### Candidates among crystals of three elements for a chosen effective electron mass

The search covers 9 crystals of three elements, and ends when a candidate with an effective electron mass of 0.41 mₑ, within 0.01 mₑ, is found. Each PBEsol calculation is done in VASP 6.6.1.

The candidates and their minimum direct gap, taken from earlier calculations, are shown below.

| candidate | minimum direct gap (eV) |
|---|---|
| Al6GaSb7 (I-4m2) | 0.91 |
| MgCd2Te3 (Imm2) | 1.19 |
| Sr2Br2O (Cmmm) | 3.52 |
| Ga7As3P4 (R3m) | 0.93 |
| Mg5ZnS6 (C2/m) | 2.15 |
| MgZnSe2 (R3m) | 1.57 |
| MgCd2Se3 (I-4m2) | 1.08 |
| MgSnO3 (R-3) | 2.93 |
| CsLiS (P6_3/mmc) | 2.30 |

For crystals of three elements, previous results suggest that the effective electron mass is mostly larger when the minimum direct gap is larger, and the candidates are chosen with this in mind.

Starting with MgCd2Te3, the result is 0.10 mₑ. This is too low, so a crystal with a larger minimum direct gap is tried next: Sr2Br2O, whose minimum direct gap is 3.52 eV. It gives 0.41 mₑ. The search is complete after two runs, as this is the crystal sought.